Among 9 crystals of space group Pm-3n that contain molybdenum, I searched for one whose formation energy equals -0.13 eV/atom to within 0.01 eV/atom, using MACE-MPA-0 calculations in MACE 0.3.16, one candidate at a time.

Each candidate's volume per atom was already available from earlier calculations. I list them here.

| candidate | volume per atom (Å³) |
|---|---|
| GaMo3 | 15.36 |
| W3Mo | 16.12 |
| Mo3Sn | 16.62 |
| NbMo3 | 16.99 |
| NiMo3 | 14.67 |
| TaMo3 | 16.56 |
| Mo3Si | 14.94 |
| Mo3Ge | 15.32 |
| PtMo3 | 15.74 |

I picked the next candidate using a trend seen in earlier results for crystals of space group Pm-3n that contain molybdenum, where those with a larger volume per atom mostly also have a higher formation energy. The formation energy of NbMo3, the first candidate, is 0.16 eV/atom. Because this is too high, I picked PtMo3 next, with a smaller volume per atom (15.74 Å³). The calculation yields -0.13 eV/atom. The search therefore ends here, with this crystal as the one sought.